Calculations with LDA, run in CP2K 2026.2, can tell us at which biaxial strain in the (0001) plane the density of AlGe2SbTe5 (P3m1) comes to 6.392 g/cm³, within a tolerance of 0.010 g/cm³. Only the following settings can be computed: -2, -1, 0, +1 and +2 %.

Starting at 0 %, the calculation returns 6.328 g/cm³. The value so far is too low. Since stretching a crystal usually lowers its density, the next setting to try is -1 %, on the side this points to. It gives 6.393 g/cm³. That result lies within the tolerance, and the search ends here, after two runs. An interpolation between the runs suggests that the value would be exactly 6.392 g/cm³ at about -0.98 %.